Target for this series: a mean nearest-neighbour distance of 2.42 Å for HfNiSi (half-Heusler), within 0.01 Å, by adjusting the pressure. Calculations are done with PBEsol in GPAW. Calculations could be carried out only at the following settings: 0, 4, 8 and 16 GPa.

The series began at 4 GPa, with a result of 2.46 Å. Given that pressure usually brings the atoms closer together, a value that is too high indicates on which side the next setting should lie. Accordingly, 16 GPa was chosen and gave 2.42 Å. The target is thus met within the tolerance, and the search concludes.